The aim is to find the biaxial strain in the (001) plane at which the density of Al3InCd2O8 (Cm) reaches 5.45 g/cm³, within 0.01 g/cm³. This is determined with MACE-MPA-0 calculations in MACE 0.3.16. Runs are available at 0, +1.5, +3 and +4.5 % and at no intermediate or further settings.

The first calculation is done at +3 % and gives 5.38 g/cm³.

It is known that stretching a crystal usually lowers its density. With the current value too low, this points to +1.5 % as the next setting. The run gave 5.45 g/cm³.

This is within the tolerance, so the search ends after two runs.